A search among crystals that contain lanthanum for a chosen formation energy

Calculations with optB86b-vdW in VASP 6.6.1 were made, one candidate at a time, to find which of 11 crystals that contain lanthanum reached a formation energy of -0.64 eV/atom, within 0.10 eV/atom. The following table lists the known mean atomic mass of each candidate.

```json
[
  {"candidate": "LaAlO3", "structure": "cubic perovskite", "mean atomic mass (u)": 42.78},
  {"candidate": "LaNi2Cu3", "structure": "Cmmm", "mean atomic mass (u)": 74.49},
  {"candidate": "LaNi3Cu2", "structure": "P6/mmm", "mean atomic mass (u)": 73.68},
  {"candidate": "LaCu5", "structure": "P6/mmm", "mean atomic mass (u)": 76.11},
  {"candidate": "LaNi5", "structure": "P6/mmm", "mean atomic mass (u)": 72.06},
  {"candidate": "LaZrN2", "structure": "R-3m", "mean atomic mass (u)": 64.54},
  {"candidate": "LaNiCu4", "structure": "Cmmm", "mean atomic mass (u)": 75.30},
  {"candidate": "LaIr3Ge2", "structure": "P6/mmm", "mean atomic mass (u)": 143.47},
  {"candidate": "LaYV2O8", "structure": "I-4", "mean atomic mass (u)": 38.14},
  {"candidate": "LaIr3Pb2", "structure": "P6/mmm", "mean atomic mass (u)": 188.33},
  {"candidate": "LaZnSi", "structure": "P6_3/mmc", "mean atomic mass (u)": 77.46}
]
```

In selecting candidates, I relied on the trend found earlier for crystals that contain lanthanum: those with a higher mean atomic mass mostly showed a higher formation energy.

1. For the first candidate, LaAlO3, the calculation gave a formation energy of -3.61 eV/atom.
2. The result was too low. A candidate with a higher mean atomic mass was therefore chosen, LaIr3Ge2 at 143.47 u, and it gave -0.66 eV/atom.

With this result the crystal being looked for had been found, after two runs.